**Tuning the density of CuAuSn2 (P-3m1) by biaxial strain in the (10-10) plane**

Target: a density of 10.116 g/cm³ for CuAuSn2 (P-3m1), to within 0.020 g/cm³. Variable: biaxial strain in the (10-10) plane. Calculations: PBEsol, VASP. Calculations are available only at -1.5, 0, +1.5 and +3 %.

Run 1: 0 %, result 10.190 g/cm³. It is known that stretching a crystal usually lowers its density. As the value so far is too high, the search continued with +3 %. The result was 9.929 g/cm³. A straight line through the last two results puts the target near +0.9 %. At +1.5 %, the nearest setting available, the value is 10.069 g/cm³. No available setting reaches 10.116 g/cm³ within the tolerance. The two results that enclose it come from the neighbouring settings 0 % and +1.5 %. +1.5 % is the closer one, with 10.069 g/cm³. Linear interpolation places the target at about +0.9 %.